The aim is to find the biaxial strain in the (001) plane that brings the strain normal to the plane of Zn2HgSn3P6 (P-4m2) to 2.82 %, with a tolerance of 0.30 %. Runs were done with PBE in VASP. Only a fixed set of settings can be used for the runs, namely -3, -1.5, +1.5 and +3 %.

A first calculation was made at +3 %, giving -3.11 %. The value so far is too low. Since a crystal that is stretched in a plane usually gets thinner across it, the next run uses +1.5 %, which gives -1.54 %. A straight line through the last two runs reaches the target at about -2.7 %. The nearest available setting is -3 %, which gives 2.91 %. That lies within the tolerance, and no further runs were needed.